## Which value of the strain along [001] under uniaxial stress gives Al4As3P (P-43m) the required uniaxial stress

The task: find the strain along [001] under uniaxial stress at which Al4As3P (P-43m) has a uniaxial stress of 1.73 GPa, give or take 0.20 GPa. Each trial is an r2SCAN calculation run in GPAW 26.7.0. The available settings are limited to -2, -1, +1 and +2 %.

We start at +1 %. The result is 0.86 GPa. With the result too low, we use a piece of physics: more stretching needs more tensile stress. That puts the next setting at +2 %, and the calculation gives 1.75 GPa. This meets the target of 1.73 GPa within the tolerance, which took two runs in all.